## Finding the strain along [010] under uniaxial stress that gives NiPtSiGe (Pmn2_1) a target volume per atom

We want the strain along [010] under uniaxial stress at which NiPtSiGe (Pmn2_1) has a volume per atom of 14.143 Å³, give or take 0.009 Å³. The runs below use PBEsol in VASP 6.6.1. The settings available are -3, -1.5, 0, +1.5 and +3 %. No other values can be run.

At -1.5 % the result is 14.050 Å³. The value so far is too low. Since stretching a crystal usually gives it more volume, the next setting to try is +1.5 %, and that gives 14.125 Å³. Moving on in the same direction, to +3 %, gives 14.170 Å³. Between +1.5 % and +3 % the result passes through 14.143 Å³, yet both land outside the tolerance. There is no setting in between to try. Of the two, +1.5 % comes closer, giving 14.125 Å³. Interpolating linearly, the target would be reached at roughly +2.1 %.